The minimum direct gap is to be calculated, candidate by candidate, for 9 sheets that contain bromine until one matches 2.98 eV within 0.08 eV. All runs use LDA in VASP. Below, each candidate is given with its mean nearest-neighbour distance from prior calculations.

```
candidate                  form  mean nearest-neighbour distance (Å)
TiPbBr6            single layer                                2.542
LuSBr              single layer                                2.639
CdBr2      parallel, Br over Br                                2.741
Sb2IBrO2               2 layers                                2.549
BiSBr              single layer                                2.807
HgBr2              single layer                                2.612
SbSBr              single layer                                2.738
GaSBr              single layer                                2.426
TiBrN              single layer                                2.174
```

The choice of the next candidate follows a trend seen in earlier results for sheets that contain bromine: a larger mean nearest-neighbour distance mostly accompanies a larger minimum direct gap.

For TiBrN, the first candidate, the minimum direct gap comes out as 0.46 eV. Since the value lies below the target, we choose CdBr2, a crystal with a larger mean nearest-neighbour distance (2.741 Å). It returns 3.03 eV. After two runs, this crystal is identified as the one sought.